**Identifying a crystal with a target minimum direct gap among crystals that contain tin**

The task was to identify which of 11 crystals that contain tin has a minimum direct gap of 3.86 eV within 0.10 eV. The minimum direct gap was computed successively for individual candidates with mBJ in VASP. The structures entering these calculations had been optimized with PBE.

The known values of the mean atomic mass for the candidates are given in the following table.

| candidate | structure | mean atomic mass (u) |
|---|---|---|
| CdSn2S3 | P-3m1 | 74.33 |
| SnS2O6 | Pa-3 | 30.98 |
| SrZr2SnO6 | Pmm2 | 48.48 |
| Mg2SiSnO6 | Cm | 29.14 |
| SnSiO4 | P2_1 | 35.13 |
| SnSiO4 | P-42_1m | 35.13 |
| SiGe3Sn4N8 | P1 | 52.05 |
| Si3Sn | Fmm2 | 50.74 |
| SnO2 | P3_221 | 50.24 |
| MgGeSn2O6 | R3 | 43.03 |
| GeSnTeS | Cm | 87.75 |

Earlier results establish a tendency within crystals that contain tin: those with a higher mean atomic mass mostly have a smaller minimum direct gap. The candidates were chosen with this in mind. The calculation for MgGeSn2O6, taken first, gives 2.78 eV. With the value below the target, the search moved to SnS2O6, a crystal with a lower mean atomic mass (30.98 u), which gives 3.91 eV. This agrees with the target of 3.86 eV within the tolerance, so this crystal is the one sought, identified after two runs.